The aim here is to find the strain along [110] under uniaxial stress at which SrCu2O2 (I4_1/amd) attains a transverse strain of 0.49 %, to within 0.05 %. The answer comes from calculations with r2SCAN+D4, run in the unnamed plane-wave code. Within this study, a crystal can be computed at -1.6, -0.8, +0.8 and +1.6 % only.

A first calculation at +1.6 % yields −0.48 %. It is well established that a crystal that is stretched in one direction usually shrinks across it. As the current result was too low, the setting +0.8 % was the sensible next choice, and it returned −0.24 %. A straight line through the previous two results meets the target at approximately −1.63 %. Running at the nearest available setting, −1.6 %, gives 0.49 %. This meets the target within the tolerance, and three runs were needed in all.